This section searches 11 crystals that contain niobium for one with a Young's modulus of 197 GPa, within 7 GPa, calculating one candidate at a time with r2SCAN in the unnamed code.

Known values of volume per atom, from earlier calculations, are collected in the table below for all candidates.

```
candidate   structure  volume per atom (Å³)
NbCu2Ir        P4/mmm                 13.96
Nb2CuRu        I4/mmm                 15.22
NbMo           P2_1/m                 16.68
NbC         NiAs type                 11.22
Nb2AsP          P-6m2                 16.79
NbAu3Se2S2       Cmm2                 26.76
YNbO4            P2/c                 12.22
NbPb2          P6_222                 23.15
TaNbRuW         F-43m                 16.12
Ta2Nb3           R-3m                 18.02
LuNbGe2O8       I-4m2                 11.69
```

For crystals that contain niobium, earlier results point to a trend: a larger volume per atom mostly comes with a lower Young's modulus. The choice of candidates follows it.

First comes TaNbRuW, whose Young's modulus comes out as 309 GPa. Since the result is too high, the next candidate has a larger volume per atom. NbPb2, with 23.15 Å³, gives 127 GPa. Too low. Moving to a smaller volume per atom, the next choice is Ta2Nb3 (18.02 Å³), which yields 141 GPa. With the value below the target, NbMo is tried next for its smaller volume per atom of 16.68 Å³. The result is 197 GPa. The target of 197 GPa is met within the tolerance by this crystal, and no further candidates are needed.